**A target density among crystals that contain oxygen**

We want a crystal among 13 crystals that contain oxygen whose density is 4.45 g/cm³ to within 0.20 g/cm³. Each candidate is calculated separately with PET-OMat-S in UPET.

Known values of mean atomic mass for all candidates:

```
candidate   structure  mean atomic mass (u)
Ba2CoSi2O7    P-42_1m                 41.81
SrHgO2           Pnma                 80.05
LuOF             R-3m                 69.99
NaNbO3           Amm2                 32.78
Sr2ZrHfO6        Amm2                 54.09
NiSb2O6         P-31m                 44.25
MgGaInO4         Imma                 38.98
BaCd3O4          Cmmm                 67.32
BaFe2SnO6      P4/mmm                 46.37
Li6MnO4        P6_3mc                 14.60
Zr2HfNbO8        R-3m                 48.49
TiVO4         P-42_1m                 27.13
MnNiO2         P4/mmm                 36.41
```

In earlier results on crystals that contain oxygen, the density was mostly higher for those with a higher mean atomic mass. This trend guides the choice.

BaCd3O4 is calculated first and gives 5.90 g/cm³. Since the value exceeds the target, we pick Zr2HfNbO8, with a lower mean atomic mass of 48.49 u. Its result is 7.34 g/cm³. The result for Zr2HfNbO8 moved away from the target, against the rule of thumb, so the mean atomic mass is not all that counts. The search continues. To bring the value down, the next choice has a lower mean atomic mass: Li6MnO4, with 14.60 u, giving 2.49 g/cm³. A linear estimate from the last two results places the target near a mean atomic mass of 28.30 u. The closest candidate left is TiVO4, at 27.13 u, which yields 4.29 g/cm³. This crystal is the one that was looked for, so the search ends after four runs.